Among 12 crystals that contain tin, we looked for a crystal whose formation energy came to -1.808 eV/atom, to within 0.100 eV/atom, running PBEsol in Quantum ESPRESSO for one candidate at a time.

Earlier calculations had already given us the volume per atom of all the candidates. They are listed here.

```
candidate     structure  volume per atom (Å³)
InSn          NiAs type                  27.9
Hf3SnO8           Pm-3m                  10.7
Al2SnO5            Pnma                  11.8
Cd2SiSnP4           I-4                  22.9
Ba2ScSnO6         Fm-3m                  14.2
Zn4SiGe2SnN8         P1                  11.5
SiSn3O8             R-3                  10.1
GeSnSe4         P-42_1m                  25.2
GeSnPb3C3           R3m                  20.5
TiSi2SnO8          Pmmm                   9.6
ZnSnO3             Amm2                  16.6
AuPdSn           I4/mmm                  18.5
```

The choice was guided by earlier results for crystals that contain tin, where those with a larger volume per atom mostly also had a higher formation energy.

We picked AuPdSn to start with, and it came out at -0.332 eV/atom. Since the result was above the target, we moved to a smaller volume per atom and took Zn4SiGe2SnN8 (11.5 Å³), which gave -0.403 eV/atom. To bring the value down, the next pick had a smaller volume per atom. It was TiSi2SnO8, whose volume per atom was 9.6 Å³, and the result was -2.455 eV/atom. From the last two results, a straight line gave about 10.2 Å³ as the volume per atom to aim for. Among the remaining crystals SiSn3O8 was closest, at 10.1 Å³, and it gave -1.850 eV/atom. That matched -1.808 eV/atom, which made this the crystal we had been after.